The task is to locate the share of As replaced by P at which AlInAs2 (P-4m2) reaches an effective electron mass of 0.323 mₑ, with a tolerance of 0.004 mₑ. Calculations were done with PBEsol in GPAW. Only the following settings can be checked: 0, 25, 50, 75 and 100 %.

Starting at 75 % yields 0.311 mₑ. A second point is needed to find the direction, as the value is too low. At 100 % it is 0.332 mₑ. For the neighbouring settings 75 % and 100 %, the results sit on either side of 0.323 mₑ, but neither lies within tolerance. The search closes here without a match. Nearest is 100 % at 0.332 mₑ, and linear interpolation suggests about 89 %.